### Screening the band gap of crystals of 5 elements

The search covers 15 crystals of 5 elements, looking for a band gap of 2.37 eV with a tolerance of 0.10 eV. Each candidate is calculated separately with PBEsol in Quantum ESPRESSO. For all candidates, the mean atomic mass is available beforehand:

```
candidate               mean atomic mass (u)
Y2Sc2AlInSb6 (P2/m)                       95
YSc3AlInP6 (Pmm2)                         46
Li2ZnGeTe2Se2 (P1)                        71
Li4Ti2SiGeO10 (P-4m2)                     21
NaLiLa2Ti4O12 (P1)                        35
SrLaTiAlO6 (F-43m)                        40
Ba2Ca2Cu3HgO8 (P4/mmm)                    55
Ti4Ni2WMoSi8 (Cm)                         51
BaAlAsO3F2 (P-62c)                        41
Mg2ZnCdSe2S2 (Cmm2)                       56
LiNbAlSbO6 (Pm)                           34
Al3Ga2In3P7N (Cm)                         50
LaTiAlPbO6 (F-43m)                        52
Ba4ZrTi2SnO12 (Pmm2)                      52
BaCaZrNbO6 (F-43m)                        46
```

Within crystals of 5 elements, those with a higher mean atomic mass have mostly shown a smaller band gap in earlier results, and the selection follows this rule.

The first candidate is Ba2Ca2Cu3HgO8, with a band gap of 0.00 eV.

The next candidate, Li4Ti2SiGeO10, has a lower mean atomic mass of 21 u, chosen because the last result was too low. Its result is 3.50 eV.

A linear estimate from the last two results places the target near a mean atomic mass of 32 u. The closest remaining candidate is LiNbAlSbO6 (34 u), which yields 2.79 eV.

The last two results, taken along a straight line, suggest a mean atomic mass of roughly 42 u. Among the candidates left, BaAlAsO3F2 with 41 u is the closest match and gives 2.30 eV.

With this result the crystal sought is found, and no further candidates are examined.